**Tuning the density of Ga2In2SeS3 (P3m1) by biaxial strain in the (0001) plane**

At which biaxial strain in the (0001) plane does the density of Ga2In2SeS3 (P3m1) come to 4.601 g/cm³, within 0.005 g/cm³? We answer this with PET-MAD-S 1.6+D3(BJ) calculations in UPET. Calculations are available only at 0, +0.5, +1 and +1.5 %.

The calculation at +1.5 %, the starting point, gives 4.506 g/cm³. The value so far is too low. Since stretching a crystal usually lowers its density, the next run used +1 %, which gave 4.538 g/cm³. From the last two runs, a linear estimate puts the target at about +0.02 %. The closest available setting is 0 %, which gives 4.603 g/cm³. The target of 4.601 g/cm³ is thus met within the tolerance, and the search stops here.